LDA calculations in CP2K are run one candidate at a time to find which of 16 crystals that contain zinc has an elastic constant C33 of 108 GPa, within 3 GPa.

From earlier calculations, the mean nearest-neighbour distance is known for every candidate:

```
candidate          mean nearest-neighbour distance (Å)
ZnHgSe2 (P6_3mc)                                2.4751
ZnHgSeS (R3m)                                   2.3831
MgZnSe2 (P3m1)                                  2.4589
Zn2CdHgTe4 (P3m1)                               2.6632
Zn2TeSe (P3m1)                                  2.4709
Zn3Cd2Se2S3 (R3m)                               2.3739
ZnAlGaSe4 (I-4)                                 2.3983
Zn2TeSe (R3m)                                   2.4691
ZnI2 (P4_2/nmc)                                 2.5994
Zn2CdS3 (P3m1)                                  2.3285
Zn4TeSe3 (P3m1)                                 2.4420
ZnCd2Te3 (P3m1)                                 2.7008
Zn2SeS (P-4m2)                                  2.3385
Zn5Te2S3 (R3m)                                  2.3755
ZnAl2Te4 (P-42m)                                2.6224
ZnSnAsP (P3m1)                                  2.4253
```

Earlier results for crystals that contain zinc show that those with a larger mean nearest-neighbour distance mostly have a lower elastic constant C33, and this guides the choice.

First, ZnSnAsP is calculated, giving 136 GPa. Zn2TeSe (P3m1) follows, as its mean nearest-neighbour distance of 2.4709 Å is larger and the last result was too high. The result is 121 GPa. Using a straight line through the last two results, the target mean nearest-neighbour distance is about 2.5104 Å. Among the remaining candidates ZnHgSe2 is closest, at 2.4751 Å, and yields 111 GPa. That value lies within the tolerance, and the search among crystals ends here after three runs.